## Search over pressure for a specified band gap of Cs2Zn3SeN2 (P6/mmm)

The aim is to find the pressure that brings the band gap of Cs2Zn3SeN2 (P6/mmm) to 0.499 eV, within a tolerance of 0.020 eV. The calculations are carried out with PBE in GPAW. It should be recorded that runs were possible at 0, 1.5, 3 and 4.5 GPa and at no other settings.

The first run, at 0 GPa, gave 0.347 eV. Since the first run already sat at the end of the range and fell short of the target, the only settings left to test are on the opposite side. Setting 1.5 GPa was taken next and gave 0.499 eV. The result agrees with the target of 0.499 eV within the tolerance, so no further runs are needed. The search took two runs.